We look for a crystal with a band gap of 2.301 eV, give or take 0.200 eV, among 12 crystals of three elements. Each candidate is calculated in turn with G0W0@PBEsol in VASP. The crystal structures had been relaxed with PBE+D3(BJ) before these calculations.

We start from the known mean atomic mass of each candidate, listed here.

```json
[
  {"candidate": "LiNO3 (R3m)", "mean atomic mass (u)": 13.8},
  {"candidate": "WSeS (R3m)", "mean atomic mass (u)": 98.3},
  {"candidate": "WMoO4 (P-6m2)", "mean atomic mass (u)": 57.3},
  {"candidate": "NbS2Cl2 (C2/m)", "mean atomic mass (u)": 45.6},
  {"candidate": "AlB3N4 (P-6m2)", "mean atomic mass (u)": 14.4},
  {"candidate": "Sn2SeS3 (Pm)", "mean atomic mass (u)": 68.8},
  {"candidate": "BeIBr (Ima2)", "mean atomic mass (u)": 71.9},
  {"candidate": "Hf2Se3S (P3m1)", "mean atomic mass (u)": 104.3},
  {"candidate": "BiSbS3 (R3m)", "mean atomic mass (u)": 85.4},
  {"candidate": "SnSO (P-4m2)", "mean atomic mass (u)": 55.6},
  {"candidate": "In2SeS (P3m1)", "mean atomic mass (u)": 85.2},
  {"candidate": "ZrPtS4 (P2/m)", "mean atomic mass (u)": 69.1}
]
```

In crystals of three elements, as earlier results show, the band gap mostly decreases as the mean atomic mass becomes higher. This served as our guide in the search.

First we calculate LiNO3 and obtain 6.241 eV. The result is above the target. We therefore pick Sn2SeS3, whose mean atomic mass is higher at 68.8 u, and obtain 1.539 eV. The next candidate is chosen with a straight line through the last two results, which meets the target at a mean atomic mass of about 59.9 u. This is closest to WMoO4 (57.3 u), which gives 1.248 eV. The result for WMoO4 moved away from the target, against the rule of thumb, so the mean atomic mass is not all that counts. We continue the search. Since the value is too low, the next choice is NbS2Cl2, with a lower mean atomic mass of 45.6 u. Its result is 2.440 eV. This crystal is the one the search was after. Finding it took four runs in total.